Among 9 indium-doped crystals, we search for one whose change in volume per atom is 2.56 % within 0.10 %. The candidates are calculated one by one with PBE, using VASP 6.6.1.

For each candidate, the distance to the site's neighbours from earlier calculations is listed here.

| candidate | crystal structure | defect | mean distance to neighbours (Å) |
|---|---|---|---|
| Ti2GaCuO6 | R3 | In-doped, cell of 40 atoms | 2.1734 |
| ZnO | zinc blende | In-doped, cell of 32 atoms | 2.1118 |
| Sr2NCl | R-3m | In-doped, cell of 28 atoms | 2.3689 |
| Mg2Ge | antifluorite | In-doped, cell of 24 atoms | 2.8321 |
| AuPtSn2 | P-3m1 | In-doped, cell of 36 atoms | 2.8561 |
| MgZnO2 | P-4m2 | In-doped, cell of 32 atoms | 2.1281 |
| LuAl3O6 | R3 | In-doped, cell of 40 atoms | 2.2115 |
| ScTiN2 | Pmmn | In-doped, cell of 32 atoms | 2.2595 |
| SiGe5 | Cm | In-doped, +1.5% biaxial strain in the (11-20) plane, cell of 24 atoms | 2.6155 |

In indium-doped crystals, as earlier results show, the change in volume per atom mostly decreases as the distance to the site's neighbours becomes larger. This served as our guide in the search.

Our first candidate, In-doped ScTiN2, gives a change in volume per atom of 2.30 %. The last result falls short, so we go to In-doped LuAl3O6, where the distance to the site's neighbours is smaller (2.2115 Å). The calculation gives −0.21 %. The result for In-doped LuAl3O6 moved away from the target, against the rule of thumb, so the distance to the site's neighbours is not all that counts. We continue the search. To bring the value up, we take In-doped ZnO, which has a smaller distance to the site's neighbours (2.1118 Å). This gives 2.59 %. This is the crystal we were looking for, so the search ends here.